In2AsP (R3m): the strain along [0001] under uniaxial stress required for a given volume per atom

Calculations with PBE+D3(BJ) in CP2K were used to find the strain along [0001] under uniaxial stress at which In2AsP (R3m) has a volume per atom of 27.366 Å³, within 0.010 Å³. Runs can only be carried out at the following settings: -1, -0.5, 0, +0.5 and +1 %.

A value of 27.443 Å³ was obtained from the first run, at +1 %. Because the result so far was too high and stretching a crystal usually gives it more volume, 0 % was chosen next. It gave 27.297 Å³. A straight line through the last two runs reaches the target at about +0.47 %. The nearest available setting, +0.5 %, was run next and gave 27.370 Å³. This lies within the tolerance, and the search was stopped after three runs.

The table below gives every run mentioned above, in the sequence in which it was carried out.

| strain (%) | volume per atom (Å³) |
|---|---|
| 1 | 27.443 |
| 0 | 27.297 |
| 0.5 | 27.370 |